### Tuning the density of GeSnTeSe (R3m) by strain along [0001] under uniaxial stress

For GeSnTeSe (R3m), the strain along [0001] under uniaxial stress is sought that gives a density of 5.79 g/cm³ to within 0.01 g/cm³. Each setting is evaluated with PBE in VASP 6.6.1. Calculations are available only at 0, +1, +2 and +3 %, so the question can be answered only for these settings.

For the first run, at 0 %, the value obtained is 5.83 g/cm³.

As the result is too high and stretching a crystal usually lowers its density, the search moves to +1 %. That run gives 5.79 g/cm³. The result is close enough to the target value of 5.79 g/cm³, so the search ends after two runs.